To find a crystal with a volume per atom of 12.5 Å³, within 0.6 Å³, among 9 crystals of three elements, we calculate the volume per atom of the candidates one by one, with PBEsol+D4 in the unnamed code.

The mean atomic mass is already known for each candidate, as listed below.

| candidate | structure | mean atomic mass (u) |
|---|---|---|
| TlAuTe2 | I-4m2 | 164.14 |
| Au2AsCl | R3m | 126.08 |
| Au2PCl | R3m | 115.09 |
| Ga2InAs3 | P3m1 | 79.84 |
| LaAlO3 | cubic perovskite | 42.78 |
| Zn3In2Te6 | P3m1 | 108.31 |
| Zn3In2S6 | P3m1 | 56.19 |
| Au2SbCl | R3m | 137.79 |
| Zn3In2O6 | P3m1 | 47.43 |

For crystals of three elements, earlier results suggest that where the mean atomic mass is higher, the volume per atom is mostly larger as well. That points us toward the next candidate.

The search begins with Ga2InAs3, whose volume per atom turns out to be 24.0 Å³.

Since the value is too high, we pick a candidate with a lower mean atomic mass. That is LaAlO3, at 42.78 u, which yields 10.6 Å³.

If we draw a straight line through the last two results, the target falls at a mean atomic mass of roughly 48.03 u. The closest candidate left is Zn3In2O6, at 47.43 u, which yields 12.6 Å³.

With this crystal the target of 12.5 Å³ is met, and the search ends after three runs.